We look for a crystal with a mean nearest-neighbour distance of 2.5728 Å, give or take 0.0100 Å, among 13 crystals that contain iridium. Each candidate is calculated in turn with rSCAN in GPAW 26.7.0.

For every candidate we already know the mean atomic mass, as listed below.

| candidate | structure | mean atomic mass (u) |
|---|---|---|
| NiIr | P4/mmm | 125 |
| AlIr | CsCl type | 110 |
| AuIr | CsCl type | 195 |
| IrRu | R-3m | 147 |
| NbIrRu2 | Heusler | 122 |
| IrSi2 | fluorite | 83 |
| GaIr | CsCl type | 131 |
| Cu2Ir | CdI2 type | 106 |
| SrIrAs | P6_3/mmc | 118 |
| IrWMoO9 | P4mm | 51 |
| IrRu | WC type | 147 |
| TaIrGe | half-Heusler | 149 |
| IrSn2 | fluorite | 143 |

Earlier results for crystals that contain iridium show that those with a higher mean atomic mass mostly also have a larger mean nearest-neighbour distance. We used this to guide the choice of candidates. Our first candidate, GaIr, gives a mean nearest-neighbour distance of 2.6205 Å. Since the value is too high, the next choice is NiIr, with a lower mean atomic mass of 125 u. Its result is 2.5741 Å. Since this crystal meets the target, we stop here.